Among 9 crystals of space group P3m1, we seek one whose minimum optical phonon frequency is 97.3 cm⁻¹ within 3.0 cm⁻¹, calculating candidates one by one with SevenNet-0+D3(BJ) in SevenNet.

The mean atomic mass of each candidate is already known and listed below.

\begin{tabular}{lr}
\hline
candidate & mean atomic mass (u) \\
\hline
LaAlO3 & 43 \\
Al2GaP3 & 36 \\
Ga2Tl2TeSe3 & 114 \\
HfSn3SeS7 & 70 \\
Al2GaSb3 & 81 \\
Al2GaAs3 & 58 \\
YScAlN3 & 34 \\
GaInTeSe & 98 \\
Ga4TeSe3 & 80 \\
\hline
\end{tabular}

Among crystals of space group P3m1, a higher mean atomic mass mostly goes with a lower minimum optical phonon frequency, according to earlier results. The search uses this trend to pick the next candidate. For GaInTeSe, the first candidate, the result is 13.2 cm⁻¹. A value that is too low calls for a lower mean atomic mass, so LaAlO3, whose mean atomic mass is 43 u, is calculated next, giving 98.8 cm⁻¹. This crystal is the one sought, which ends the search after two runs.